## Finding the pressure that gives MgCo4Ge (P-6m2) a chosen density of states near the Fermi level

I tried to determine the pressure at which MgCo4Ge (P-6m2) reaches a density of states near the Fermi level of 1.567 states/eV per atom, allowing a deviation of 0.006 states/eV per atom. All runs were done with LDA in SIESTA. All structures were taken from an earlier relaxation with PBE. Only 0, 5, 10 and 15 GPa could be used as settings in my runs.

My first run, at 0 GPa, gave 1.693 states/eV per atom. The starting setting was already at the limit of the range, and the value was too high, so only one direction was left to search. The run with 5 GPa gave 1.629 states/eV per atom. A linear estimate from the last two runs put the target at about 9.8 GPa. I could not use that value exactly, so I ran 10 GPa instead and obtained 1.586 states/eV per atom. That step was in the right direction, though not large enough, so I kept going to 15 GPa. There I got 1.554 states/eV per atom. I found no setting that works. The neighbouring settings 10 GPa and 15 GPa give results on either side of 1.567 states/eV per atom, yet both are outside the tolerance. Of the two, 15 GPa comes closest with 1.554 states/eV per atom, and a linear estimate puts the target at about 13.0 GPa.